Which share of N replaced by S gives SiGeN2O (P2_1) the distance to the site's neighbours we want

The question is at which share of N replaced by S the distance to the site's neighbours of SiGeN2O (P2_1) reaches 2.307 Å, within 0.002 Å. I answer it with PBEsol calculations in Quantum ESPRESSO 7.5. I can run the calculations at 0, 8.33, 12.5 and 25 % and at no other settings.

I start at 0 % and get 1.795 Å.

A value below the target came from the very first run, which used an extreme setting. Only the settings on the opposite side are left, and 8.33 % is tried next, giving 2.295 Å.

The last step goes the right way but not far enough, so I move on to 12.5 %. It gives 2.301 Å.

That is the right direction, but not yet far enough. At 25 %, further on, I get 2.310 Å.

Although 2.307 Å falls between the results for the neighbouring settings 12.5 % and 25 %, neither of them comes within the tolerance, so the search ends without a match. Of the two, 25 % comes closest with 2.310 Å, and interpolating linearly between them puts the target near 20.8 %.